For CsK5Cl6 (C2/m), the share of Cl replaced by Te is sought that brings the lattice parameter c to 13.1709 Å, within 0.0100 Å, using PET-OMat-S calculations in UPET. Calculations are available only at 0, 5.56, 8.33 and 16.67 %.

The first run, at 8.33 %, gives 13.2099 Å. The value lies above the target. With one point the direction is unknown, so a second run follows at 16.67 %, giving 13.5036 Å. Wrong direction. The run at 5.56 %, on the other side, gives 13.1744 Å. That result meets the target of 13.1709 Å within the tolerance. The search stops after three runs.

The runs, in the order performed, are as follows.

```
share replaced (%)	c (Å)
8.33	13.2099
16.67	13.5036
5.56	13.1744
```